For In2SbAs (I-42d), the ionisation energy is to be brought to 4.867 eV within 0.004 eV by choosing the thickness of a film with (110) faces. Runs use LDA in Quantum ESPRESSO. The structures had been relaxed beforehand with r2SCAN. Runs are possible only at 6.7, 8.9, 11.2 and 13.4 Å.

At 6.7 Å, the first calculation gives 4.949 eV. Since the first run sat at the edge of the available settings and its value was too high, the remaining settings all lie on one side. Of these, 11.2 Å is tried next and gives 4.880 eV. Closer, but not there yet. Going on to 13.4 Å gives 4.865 eV. The result is within the tolerance. The search is complete after three runs.

For reference, the runs above in the order they were made.

```
thickness (Å)  ionisation energy (eV)
6.7                             4.949
11.2                            4.880
13.4                            4.865
```